We want the biaxial strain in its plane that brings the band gap of Sn2TeS (single layer) to 0.78 eV, allowing 0.01 eV either way. Calculations with PBE+SOC in FLEUR settle this. The geometries come from an earlier relaxation with PBE. The workflow supports runs at 0, +1, +2 and +4 % and at no other settings.

Our first run is at +2 % and gives 0.69 eV. We are below the target but do not yet know which way to go, so we also run at 0 %. That gives 0.58 eV.

The linear estimate from the last two runs is about +3.6 %. The nearest setting we can use is +4 %, and it gives 0.78 eV. With that, the result is within the tolerance and the search is done.